At which share of Si replaced by Sn does SiGe (zinc blende) attain a bulk modulus of 77.1 GPa, within 1.0 GPa? The question was addressed by a series of LDA calculations in CP2K. Only the settings 0, 25, 50, 75 and 100 % can be used for the runs.

Starting at 0 % gave 85.8 GPa. A value that was too high was obtained with the first run, which used an extreme setting. Settings on one side only are left to be tried. 50 % was run next and yielded 68.9 GPa.

Joining the last two results by a straight line puts the target at roughly 26 %. At 25 %, the nearest available setting, the result was 76.6 GPa. The required value of 77.1 GPa is reproduced within the tolerance. No further settings were tried.